### Searching films with (10-10) faces for a target electron affinity

Among 11 films with (10-10) faces, we search for one with an electron affinity of 4.1 eV within 0.1 eV. Candidates are computed one by one using LDA in VASP.

As a starting point, the table below gives the band gap of each candidate from earlier calculations.

| candidate | crystal structure | film | band gap (eV) |
|---|---|---|---|
| Al2GaInO6(10-10) | P-3m1 | 8.2 Å | 1.717 |
| AlInS3(10-10) | P6_3/mmc | 6.8 Å | 0.954 |
| CdTe(10-10) | wurtzite | 7.9 Å | 1.335 |
| Cd3Se2S(10-10) | – | 11 Å, S at the surface | 1.180 |
| K2BrCl(10-10) | R-3m | 7.6 Å | 2.576 |
| SiC(10-10) | wurtzite | 13.3 Å, H-capped | 2.442 |
| ScAlN2(10-10) | R-3m | 3.5 Å | 1.640 |
| ZnS(10-10) | P6_3mc | 10.8 Å | 0.987 |
| Ga3SbAs2(10-10) | – | 10 Å, Sb at the surface | 0.154 |
| Cd3TeSe2(10-10) | – | 11 Å, Te at the surface | 0.684 |
| CdO(10-10) | wurtzite | 9.3 Å | 0.306 |

Within films with (10-10) faces, previous results link a larger band gap mostly to a smaller electron affinity. The next candidate is chosen with this in mind.

We begin with ScAlN2(10-10), obtaining 3.0 eV.

Next is Cd3TeSe2(10-10), whose band gap of 0.684 eV is smaller. Its result is 4.5 eV.

The linear estimate for band gap is about 0.939 eV. Of the remaining candidates, AlInS3(10-10) (0.954 eV) is nearest and returns 5.1 eV.

For AlInS3(10-10), the value departs from the target despite the guidance from band gap. Other factors evidently matter, and the search goes on. Since the value is too high, CdTe(10-10) is tried next, having a larger band gap of 1.335 eV. It yields 4.1 eV.

Since this agrees with the target of 4.1 eV, the search ends with this crystal.